# Effect of share of Ga replaced by Al on the band gap of ScGaO3 (R32), with a target value in view

Question: what share of Ga replaced by Al gives ScGaO3 (R32) a band gap of 4.55 eV, within 0.02 eV? The runs below use rSCAN as implemented in VASP. The geometries come from an earlier relaxation with PBEsol. I can run calculations only at the following settings: 0, 25, 50, 75 and 100 %.

The first run, at 50 %, gives 4.90 eV. Too high so far. I probe 100 % to see which way the value moves, and obtain 4.99 eV. The last step went the wrong way, so I try 25 %, on the other side. It gives 4.67 eV. Since the last step helped but did not suffice, I go further, to 0 %, and obtain 4.55 eV. This meets the target within the tolerance, which ends the search after four runs.